**A target effective hole mass among crystals of space group Pm-3m**

This exercise looks for an effective hole mass of 0.805 mₑ, within 0.020 mₑ, among 9 crystals of space group Pm-3m. Candidates are run one after the other with PBEsol in Quantum ESPRESSO. The following table gives the band gap of the candidates, taken from earlier calculations.

| candidate | band gap (eV) |
|---|---|
| CdPb3F8 | 4.106 |
| Ba4Se3S | 1.865 |
| BaSr3S4 | 2.120 |
| Li4I3Br | 4.086 |
| Ca4Se3S | 1.937 |
| Ca4SeS3 | 2.079 |
| ScAl3N4 | 1.974 |
| Sr4Se3S | 2.093 |
| Ca3PF3 | 2.180 |

The search is guided by earlier results for crystals of space group Pm-3m: where the band gap is larger, the effective hole mass is mostly larger too.

1. The first candidate is CdPb3F8. Its effective hole mass comes out as 2.304 mₑ.
2. This is too high, so the next candidate has a smaller band gap: Ba4Se3S, with 1.865 eV. It gives 0.462 mₑ.
3. A straight line through the last two results puts the target at a band gap of about 2.282 eV. Of those left, Ca3PF3 comes nearest (2.180 eV), and it gives 0.468 mₑ.
4. We need a higher value and therefore a larger band gap. The next candidate, Li4I3Br (4.086 eV), yields 0.816 mₑ.

The search ends with this crystal, which meets the target after four runs.